# Searching crystals that contain caesium for a target band gap

Among 17 crystals that contain caesium, we looked for a band gap of 4.52 eV, within 0.20 eV. The band gap was computed with HSE06@PBE in GPAW for one candidate at a time. All structures were first relaxed with PBEsol.

The mean atomic mass of each candidate is known and given in the table.

```json
[
  {"candidate": "CsBrF6", "structure": "R-3", "mean atomic mass (u)": 41},
  {"candidate": "Cs2LiGaCl6", "structure": "R-3m", "mean atomic mass (u)": 56},
  {"candidate": "Cs2PtC2", "structure": "P-3m1", "mean atomic mass (u)": 97},
  {"candidate": "Cs4ZnHgCl8", "structure": "Pm", "mean atomic mass (u)": 77},
  {"candidate": "Cs2HgS2", "structure": "Pbam", "mean atomic mass (u)": 106},
  {"candidate": "Cs2LiMoF6", "structure": "Fm-3m", "mean atomic mass (u)": 48},
  {"candidate": "CsPbCl3", "structure": "R3m", "mean atomic mass (u)": 89},
  {"candidate": "CsSnI2Br", "structure": "Pmmm", "mean atomic mass (u)": 117},
  {"candidate": "CsAgPb2Br6", "structure": "P4/mmm", "mean atomic mass (u)": 113},
  {"candidate": "Cs2RbI3", "structure": "P-3m1", "mean atomic mass (u)": 122},
  {"candidate": "Cs2TaAgS4", "structure": "Fddd", "mean atomic mass (u)": 85},
  {"candidate": "CsHfTlF6", "structure": "P3m1", "mean atomic mass (u)": 70},
  {"candidate": "Cs2ZnS2O6", "structure": "R-3m", "mean atomic mass (u)": 45},
  {"candidate": "Cs3RbIBrCl2", "structure": "P4/mmm", "mean atomic mass (u)": 95},
  {"candidate": "Cs2NaLaBr2Cl4", "structure": "I4/mmm", "mean atomic mass (u)": 73},
  {"candidate": "CsKTe", "structure": "half-Heusler", "mean atomic mass (u)": 100},
  {"candidate": "CsCaF3", "structure": "cubic perovskite", "mean atomic mass (u)": 46}
]
```

Among crystals that contain caesium, a higher mean atomic mass mostly goes with a smaller band gap, according to earlier results. This trend guided the search. The first candidate is Cs2PtC2. Its band gap is 1.97 eV. The value is too low. The next candidate, CsHfTlF6, has a lower mean atomic mass of 70 u and gives 7.21 eV. A linear estimate places the target near a mean atomic mass of 84 u. The closest remaining candidate is Cs2TaAgS4, with 85 u, which gives 3.67 eV. A straight line through the last two results puts the target at a mean atomic mass of about 81 u. Of the remaining candidates, Cs4ZnHgCl8 comes nearest (77 u). It gives 4.52 eV. Its value matches 4.52 eV within the tolerance, so this crystal is the one we looked for.